Selecting from crystals with the cubic perovskite structure by their shear moduli

Which of 8 crystals with the cubic perovskite structure has a shear modulus of 110.23 GPa, within 4.00 GPa? To answer this, revTPSS calculations are run in VASP on one candidate after another.

Earlier calculations give the volume per atom for each candidate, as shown in the following table.

```
candidate  volume per atom (Å³)
CaTiO3                    11.66
PbZrO3                    14.47
HfPbO3                    14.06
CsCaBr3                   37.68
CsPbBr3                   42.23
PbTiO3                    12.32
BaTiO3                    12.95
SrTiO3                    12.14
```

Among crystals with the cubic perovskite structure, earlier results show that those with a larger volume per atom mostly have a lower shear modulus. This trend guided the choice of candidates.

Starting with CsPbBr3, the calculated shear modulus is 8.61 GPa. With the result too low, HfPbO3 is chosen next for its smaller volume per atom of 14.06 Å³. It gives 92.19 GPa. This is too low, so a crystal with a smaller volume per atom is tried next: CaTiO3, whose volume per atom is 11.66 Å³. It gives 110.48 GPa. This crystal therefore meets the target of 110.23 GPa, and no further candidates need to be examined.